### Tuning the volume per atom of Cu3Ag (Cu3Au type) by biaxial strain in the (001) plane

For Cu3Ag (Cu3Au type), the biaxial strain in the (001) plane that gives a volume per atom of 12.81 Å³, within 0.02 Å³, is sought with PBEsol calculations in VASP 6.6.1. Only the settings -2, -1, 0, +1 and +2 % are available for runs.

The search starts at 0 % and gets 12.73 Å³.

It is known that stretching a crystal usually gives it more volume. With the current value too low, the next setting is +1 %, giving 12.80 Å³. That is close enough to 12.81 Å³, within tolerance, so no further run is made.